## Finding the pressure at which LaLuMgO4 (Aem2) reached the lattice parameter b we wanted

The question was at which pressure the lattice parameter b of LaLuMgO4 (Aem2) would reach 5.314 Å, within 0.005 Å, and we answered it with PBEsol calculations in VASP. Only the settings 0, 2, 4 and 6 GPa are admissible for the calculations.

The first run, at 0 GPa, gave 5.404 Å.

Since pressure usually shortens the lattice parameters, and our value was too high, we went to 2 GPa next. It came out at 5.371 Å.

Joining the last two results with a straight line pointed to about 5.5 GPa for the target. The run at 6 GPa, the nearest available setting, gave 5.312 Å.

That fell inside the tolerance, and we were done after three runs.

The runs we described are gathered here in the order in which we carried them out.

| pressure (GPa) | b (Å) |
|---|---|
| 0 | 5.404 |
| 2 | 5.371 |
| 6 | 5.312 |